The strain along [001] under uniaxial stress at which Mo (bcc) attains a chosen transverse strain

Here the question is at which strain along [001] under uniaxial stress the transverse strain of Mo (bcc) comes to -0.248 % (within 0.060 %). Calculations with r2SCAN in VASP 6.6.1 provide the answer. Runs are available at -2.4, -1.2, +1.2 and +2.4 % and at no other settings.

The first run, at +2.4 %, gives -0.546 %.

The value so far is too low. Since a crystal that is stretched in one direction usually shrinks across it, the next run moved to +1.2 %, which gave -0.277 %. That result lies within the tolerance, and no further runs were needed. The search took two runs in total.